Dependence of the minimum optical phonon frequency of AuSn (NiAs type) on biaxial strain in the (0001) plane

A target minimum optical phonon frequency of 41.3 cm⁻¹ for AuSn (NiAs type), within 1.0 cm⁻¹, is approached by varying the biaxial strain in the (0001) plane, with each run computed using PBEsol in the unnamed plane-wave code. Calculations were restricted to -2.4, -1.2, 0, +1.2 and +2.4 %.

An initial run at +1.2 % yields 47.8 cm⁻¹. Being too high, this value is followed by a second run at -1.2 %, which is needed to determine the direction of change and gives 58.4 cm⁻¹. Linear estimation based on the last two runs gives a setting of about +2.7 %. The run at +2.4 %, the closest available, results in 41.8 cm⁻¹. The target of 41.3 cm⁻¹ is thus met within the tolerance, and no further runs were required.